**Locating a required maximum zone-centre phonon frequency without LO shift among crystals of four elements**

The question is which of 12 crystals of four elements has a maximum zone-centre phonon frequency without LO shift of 384.74 cm⁻¹, within 20.00 cm⁻¹. The maximum zone-centre phonon frequency without LO shift is calculated for one candidate at a time with SevenNet-0 in SevenNet 0.13.0. The table below lists the mean nearest-neighbour distance of each candidate, as obtained in earlier calculations.

| candidate | structure | mean nearest-neighbour distance (Å) |
|---|---|---|
| Mn3Cu3Sb2P | P3m1 | 2.496 |
| GaIn2BAs4 | Pm | 2.336 |
| Co3Ni4PtSi4 | Pm | 2.324 |
| Hf3CoNiSi3 | Amm2 | 2.455 |
| MnFeCoNi5 | Pmmm | 2.464 |
| CoCuSiGe | Pmn2_1 | 2.349 |
| LaScGa2O6 | P4/mmm | 2.069 |
| Ba2SrHf3O9 | P4/mmm | 2.256 |
| Sr2ZrPbO6 | Fm-3m | 2.274 |
| SrHf2PbO6 | Amm2 | 2.168 |
| AlRuBi2O6 | P4/mmm | 2.077 |
| Zr2HfTi3N6 | P3m1 | 2.194 |

For crystals of four elements, the maximum zone-centre phonon frequency without LO shift is mostly lower where the mean nearest-neighbour distance is larger, according to earlier results. This relation informs the selection.

For Ba2SrHf3O9, the first candidate, the result is 769.00 cm⁻¹.

The result lies above the target. Moving to a larger mean nearest-neighbour distance, the next candidate is Mn3Cu3Sb2P (2.496 Å), which gives 256.13 cm⁻¹.

From the last two results, a straight line gives a mean nearest-neighbour distance of about 2.436 Å as the estimate for the target. The candidate closest to it among those remaining is Hf3CoNiSi3 (2.455 Å), for which the calculation gives 389.97 cm⁻¹.

The calculation for Hf3CoNiSi3 gives 389.97 cm⁻¹, which meets the target of 384.74 cm⁻¹. In total, three runs were required.